Searching films with (11-20) faces that contain selenium for a given ionisation energy

This search goes through 13 films with (11-20) faces that contain selenium for an ionisation energy of 3.93 eV, within 0.07 eV. HSE06 calculations in VASP 6.6.1 treat one candidate at a time. Structures had been relaxed with PBEsol before these calculations.

The table lists the band gap of each candidate, taken from earlier calculations.

| candidate | crystal structure | film | band gap (eV) |
|---|---|---|---|
| Ca4Sb2Se(11-20) | P-6m2 | 12.4 Å | 1.42 |
| ScInSeS(11-20) | – | 7 Å, Se at the surface | 1.75 |
| CdSe(11-20) | wurtzite | 8.6 Å | 2.50 |
| MgCdSe2(11-20) | R3m | 4.3 Å | 3.38 |
| Zn2CdSe2S(11-20) | P3m1 | 10.1 Å | 2.79 |
| ZnHgSeS(11-20) | P3m1 | 6.0 Å | 2.52 |
| MgZnSe2(11-20) | P3m1 | 8.2 Å | 3.47 |
| MgZn3CdSe5(11-20) | R3m | 8.2 Å | 2.98 |
| K3Ca3Se2C3O7F3(11-20) | – | 8 Å, Se at the surface | 3.73 |
| Hg2SeS(11-20) | P3m1 | 8.5 Å | 1.67 |
| ZnBe3Se2S2(11-20) | R3m | 3.6 Å | 4.75 |
| CdHgTeSe(11-20) | – | 9 Å, Se at the surface | 1.42 |
| Zn2TeSe(11-20) | P3m1 | 6.2 Å | 3.01 |

Earlier results for films with (11-20) faces that contain selenium suggest that a larger band gap usually comes with a higher ionisation energy. The search uses this.

1. The first candidate is MgCdSe2(11-20), with an ionisation energy of 6.69 eV.
2. Since the value is too high, Ca4Sb2Se(11-20) is tried next for its smaller band gap of 1.42 eV. It gives 3.88 eV.

The result lies within the tolerance, so this is the crystal being sought.